**A target ionisation energy among films that contain magnesium**

The aim is to find, among 13 films that contain magnesium, a crystal whose ionisation energy is 6.605 eV within 0.100 eV. We calculate one candidate after another, using HSE06 in the unnamed code. The table below gives the band gap for each candidate, as obtained in earlier calculations.

| candidate | crystal structure | film | band gap (eV) |
|---|---|---|---|
| Mg6Se5S(010) | C2/m | 5.7 Å | 1.026 |
| Mg2V2O7(110) | C2/m | 15.1 Å | 4.415 |
| Sr2MgSb2(100) | Cmc2_1 | 4.7 Å | 1.001 |
| Mg2CdHgTe4(11-20) | P3m1 | 6.9 Å | 2.550 |
| Mg2Zn3TeSe4(11-20) | R3m | 6.2 Å | 3.048 |
| MgAg2GeTe4(100) | I-42m | 12.7 Å | 0.958 |
| MgHgTe2(110) | I-42d | 9.1 Å | 2.204 |
| Mg2InCuS4(100) | I-42m | 8.4 Å | 2.336 |
| MgZn2N2(10-11) | P-3m1 | 7.7 Å | 1.440 |
| Mg4VO5(001) | I4/m | 6.4 Å | 1.540 |
| Mg2ZnCd2S5(100) | Imm2 | 8.0 Å | 3.266 |
| SrMg2As2(11-20) | P-3m1 | 8.8 Å | 1.878 |
| MgCN2(11-20) | P6_3/mmc | 8.1 Å | 4.283 |

Among films that contain magnesium, a larger band gap has mostly gone together with a higher ionisation energy in earlier results. This helps us decide which candidate to try.

We start with Mg2V2O7(110), which gives 8.547 eV.

The result is above the target, so we pick a crystal with a smaller band gap. Mg2Zn3TeSe4(11-20), at 3.048 eV, gives 6.301 eV.

Going by a linear estimate through the last two results, the target lies at a band gap near 3.233 eV. Among the remaining crystals, Mg2ZnCd2S5(100) is closest with 3.266 eV, and it gives 6.744 eV.

After three runs, the search stops without finding the crystal. The rule behind the search places its band gap between 3.048 eV and 3.266 eV, and no candidate left untried has a value there. The nearest we came was Mg2ZnCd2S5(100), with 6.744 eV.